Screening crystals that contain arsenic by transverse speed of sound

The task is to find which of 9 crystals that contain arsenic has a transverse speed of sound of 6.470 km/s, within 0.070 km/s. The transverse speed of sound is calculated with PBEsol in Quantum ESPRESSO 7.5, one candidate at a time. Earlier calculations give the volume per atom of every candidate. These values are collected in the following table.

```
candidate	volume per atom (Å³)
Sr3BiAs (Pm-3m)	38.8
Li3As (Fm-3m)	14.0
Ga4As3P (P-43m)	22.0
NaMgAs (P4/nmm)	22.8
CaMgAsBr (Pmm2)	31.6
B4AsP3 (I-42m)	12.0
SrCa2AsBr3 (P4/mmm)	30.5
RbSr2AsI2 (P-6m2)	38.0
Y2AsP (P4/mmm)	22.9
```

In earlier results for crystals that contain arsenic, the crystals whose volume per atom is larger mostly have a transverse speed of sound that is lower. This trend guides the choice. For Sr3BiAs, the first candidate, the calculation gives a transverse speed of sound of 2.108 km/s. The value falls short, so we pick B4AsP3, whose volume per atom is smaller at 12.0 Å³. It yields 6.496 km/s. This crystal is therefore the one we were looking for.